Tuning the density of PbS (rock salt) through the biaxial strain in the (111) plane

The density of PbS (rock salt) is to be brought to 7.603 g/cm³, within 0.010 g/cm³, by choice of the biaxial strain in the (111) plane. Runs at several settings are calculated with PBEsol in the unnamed code. Only the settings -2, -1, 0, +1 and +2 % can be used for the runs.

The first run is made at 0 %, and 7.727 g/cm³ is obtained. Because stretching a crystal usually lowers its density, a value that is too high indicates on which side the next setting should lie. The setting +1 % was taken and yielded 7.658 g/cm³. Linear estimation from the last two runs points to about +1.8 %, so +2 % is used as the nearest setting. This yields 7.603 g/cm³. With this, the target of 7.603 g/cm³ is met within the tolerance, and the search is ended.